At which pressure does SrSnO3 (I4/mcm) have a density of 6.46 g/cm³? A deviation of up to 0.01 g/cm³ is accepted. The search uses PBEsol calculations run in GPAW 26.7.0. The set of accessible settings is limited to 0, 1.5, 3 and 6 GPa.

The first setting is 0 GPa. It yields 6.40 g/cm³.

The current value is too low. It is known that pressure raises the density. The next setting is chosen on that basis. The run uses 3 GPa. It gives 6.53 g/cm³.

Drawing a straight line through the last two runs puts the target at about 1.4 GPa. The run is made at 1.5 GPa, as close as possible. It gives 6.47 g/cm³.

This value is within the tolerance around the target of 6.46 g/cm³. The search is complete after three runs.